# Crystals that contain lead: finding a crystal by its volume per atom

Among 12 crystals that contain lead, find one with a volume per atom of 30.3 Å³ to within 1.0 Å³. Each candidate needs its own PET-OMat-S+D3(BJ) calculation in UPET 0.3.1.

The mean atomic mass is already known for every candidate. It is listed below.

\begin{tabular}{lrr}
\hline
candidate & structure & mean atomic mass (u) \\
\hline
Zn3Pb2P2O2 & I4/mmm & 78 \\
Ir2Pb2O7 & Fd-3m & 83 \\
CsPbI3 & P4/mbm & 144 \\
GePbAs2 & R3m & 107 \\
CsPbCl3 & cubic perovskite & 89 \\
Na2Pb2I3Cl3 & P-4m2 & 95 \\
ZrTiPb2O6 & Imm2 & 65 \\
BaHf2PbO6 & P4/mmm & 80 \\
CsPbBr2Cl & P4/mmm & 107 \\
TiSnPb2O6 & I4/m & 68 \\
MgPbN2 & R-3m & 65 \\
BaTi2PbO6 & Fm-3m & 54 \\
\hline
\end{tabular}

We use a rule from earlier results for crystals that contain lead. A higher mean atomic mass usually comes with a larger volume per atom. This guides the choice.

First up is Ir2Pb2O7, with a result of 12.6 Å³. This is below the target. Next comes GePbAs2, whose mean atomic mass is higher: 107 u. It gives 30.2 Å³. That is the crystal we wanted. It took two runs.